# A search over the pressure for a target minimum direct gap of H5C5N3O (P-1)

For H5C5N3O (P-1), I determine with LDA calculations in GPAW 26.7.0 the pressure at which the minimum direct gap comes to 1.89 eV within 0.02 eV. Before these calculations, I relaxed the crystal structures with a different method, r2SCAN+D3(BJ). For this question I was limited to 0, 2, 4, 6 and 8 GPa.

The initial run at 0 GPa gives a value of 2.15 eV.

My first result, obtained at one limit of the settings, exceeded the target. With only one direction left to explore, I ran 2 GPa next and obtained 1.99 eV.

A straight line through the last two runs reaches the target at about 3.3 GPa. The nearest available setting is 4 GPa, which gives 1.89 eV.

This is close enough to 1.89 eV to meet the tolerance, and I stopped there.